**Screening crystals of 5 elements for a target band gap**

The task is to identify which of 12 crystals of 5 elements has a band gap of 3.18 eV, within 0.10 eV. The band gap is calculated with PBEsol in VASP 6.6.1, one candidate at a time. The mean nearest-neighbour distance of each candidate is known from earlier calculations and is listed below.

| candidate | mean nearest-neighbour distance (Å) |
|---|---|
| TiNbAl3IrRu4 (Amm2) | 2.56 |
| Zn2Cd2Te2SeS (Amm2) | 2.51 |
| GaInCd4Ag2Se8 (Amm2) | 2.55 |
| Cd2GeSnAsP3 (Pm) | 2.44 |
| Sc3ZrHf4Si4Ge4 (Cm) | 2.61 |
| Mg2ZnCdTe2O2 (Pm) | 2.20 |
| Zn3CdTeSe2S (Cm) | 2.44 |
| KLaHfSnO6 (F-43m) | 2.20 |
| Mg2ZnCdSeS3 (Cm) | 2.41 |
| InNi2Au2Pd2Ge (P3m1) | 2.58 |
| ZrHfTiSiO8 (I-4) | 1.82 |
| Sc2GeSnSb2S8 (C222) | 2.59 |

Among crystals of 5 elements, a larger mean nearest-neighbour distance has in earlier results mostly gone with a smaller band gap, and the selection is guided accordingly. The first candidate is Mg2ZnCdSeS3, with a calculated band gap of 1.98 eV. This is too low, so a crystal with a smaller mean nearest-neighbour distance is taken next. The choice is Mg2ZnCdTe2O2, with a mean nearest-neighbour distance of 2.20 Å, and it gives 0.00 eV. Contrary to expectation, the result for Mg2ZnCdTe2O2 moves away from the target. Since the mean nearest-neighbour distance does not account for everything, the search is continued. As the result falls short of the target, the next candidate should have a smaller mean nearest-neighbour distance. ZrHfTiSiO8, at 1.82 Å, is chosen and yields 3.15 eV. ZrHfTiSiO8 meets the target with 3.15 eV, after three runs.